Adjustment of biaxial strain in the (001) plane for a prescribed mean nearest-neighbour distance of Si3Ge (P-4m2)

At which biaxial strain in the (001) plane does the mean nearest-neighbour distance of Si3Ge (P-4m2) reach 2.3490 Å, within 0.0009 Å? This is determined by calculations with Tersoff in LAMMPS. No settings other than -2.4, -1.6, -0.8 and 0 % were considered in the calculations.

The first run, at 0 %, gives 2.3670 Å. The next run used -0.8 %, which gave 2.3606 Å. This setting was chosen on the side indicated by physics, since stretching a crystal usually moves its atoms apart and the preceding value was too high. A linear estimate through the last two results gives about -2.25 %. The closest available setting, -2.4 %, is used next and yields 2.3485 Å. This value lies within the tolerance, so the search was concluded after three runs.